The search covers 9 crystals of space group I4/mmm. Goal: a density of states near the Fermi level of 0.48 states/eV per atom, within 0.02 states/eV per atom. Each candidate is run separately with TPSS in VASP. The crystal structures were relaxed beforehand with PBEsol.

Already at hand is the mean atomic mass of every candidate:

\begin{tabular}{lr}
\hline
candidate & mean atomic mass (u) \\
\hline
HfGa2Co2 & 87 \\
BaAl4 & 49 \\
SrRh2P2 & 71 \\
BaRh2P2 & 81 \\
LiCu2P2 & 39 \\
SrVPb2 & 138 \\
WSi2 & 80 \\
TaSi2 & 79 \\
CaRh2P2 & 62 \\
\hline
\end{tabular}

Among crystals of space group I4/mmm, those with a higher mean atomic mass mostly have a higher density of states near the Fermi level, according to earlier results. The choice follows that.

BaAl4 comes first, with a density of states near the Fermi level of 0.27 states/eV per atom. Too low. A crystal with a higher mean atomic mass comes next: TaSi2, at 79 u. It gives 0.27 states/eV per atom. The last result is below the target, so the search moves to a higher mean atomic mass. HfGa2Co2, with 87 u, gives 0.49 states/eV per atom. With this result, the crystal sought is identified.